**BeHgS2 (R3m): finding the strain along [0001] under uniaxial stress that gives the wanted minimum direct gap**

The task: find the strain along [0001] under uniaxial stress at which BeHgS2 (R3m) has a minimum direct gap of 0.748 eV, within 0.020 eV. We use PBEsol in GPAW 26.7.0 for each run. Only a fixed set of settings can be run: 0, +1.2, +2.4 and +3.6 %.

First run: at 0 %, we get 0.850 eV.

Since the first setting was at the end of the list and gave a value that is too high, the remaining settings all lie on one side. We take +1.2 %. The result is 0.742 eV.

That is within the tolerance, so the search stops here.